Selection of crystals that contain indium by formation energy

The aim is to identify, among 14 crystals that contain indium, a crystal whose formation energy is -0.85 eV/atom within 0.09 eV/atom. Calculations with PBE in VASP 6.6.1 are performed on one candidate at a time. Previous calculations have established the volume per atom of each candidate, and these values are summarized in the table.

| candidate | structure | volume per atom (Å³) |
|---|---|---|
| GaIn4As5 | I-4m2 | 28.427 |
| InAuAsCl | Pmn2_1 | 24.555 |
| In6As | R-3m | 34.295 |
| In2AsP | R-3m | 22.512 |
| GaInSe2 | P2/m | 23.972 |
| AlGa2In2Sb2As3 | Cm | 28.407 |
| AlGa5In2O12 | P1 | 11.696 |
| Al5InAsP5 | R3 | 22.102 |
| YAl2InN4 | P-42m | 13.633 |
| LuInO3 | Pnma | 12.940 |
| Zn2Ga3InO8 | Cm | 11.636 |
| In4SbP2N | Pmm2 | 25.621 |
| GaInAs2 | R3m | 26.696 |
| YGa2InO6 | P-3m1 | 12.370 |

The choice of candidates rests on earlier findings for crystals that contain indium, according to which their volumes per atom and formation energies mostly increase together. The initial candidate, In2AsP, gives a value of -0.02 eV/atom. As the result is too high, YAl2InN4 is chosen next, its volume per atom of 13.633 Å³ being smaller. It produces -0.90 eV/atom. With this value the search is complete, as this crystal meets the requirement.